# The pressure that gives Ti2CuAuSi4 (P-4m2) a chosen density

For Ti2CuAuSi4 (P-4m2), the density depends on pressure. The aim is a value of 6.96 g/cm³, within 0.03 g/cm³. The calculations are done with r2SCAN in the unnamed code. The settings at which a calculation may be performed are restricted to 0, 5, 10 and 15 GPa.

The first result is 6.74 g/cm³. It comes from the run at 0 GPa.

So far the result was too low. It is known that pressure raises the density. That pointed to 5 GPa as the next setting. The run gave 6.97 g/cm³.

The target is met within the tolerance. That ends the search after two runs.